For ZnCdSeS (P3m1), we looked for the biaxial strain in the (0001) plane at which the minimum direct gap was 1.34 eV, give or take 0.01 eV. We ran HSE06@PBE in GPAW at one setting after another. As a first step, done beforehand, the crystal structures had been relaxed with PBEsol. We could only run calculations at -3, -2, -1 and 0 %, so we limited the search to these settings.

As a starting point we chose 0 %. The result was 1.42 eV.

We had started at one end of the range, and the result there was already too high. Because no setting lay further out on that side, the search could only continue in the other direction. The next run used -1 % and returned 1.34 eV. This met the target of 1.34 eV within the tolerance, so we stopped.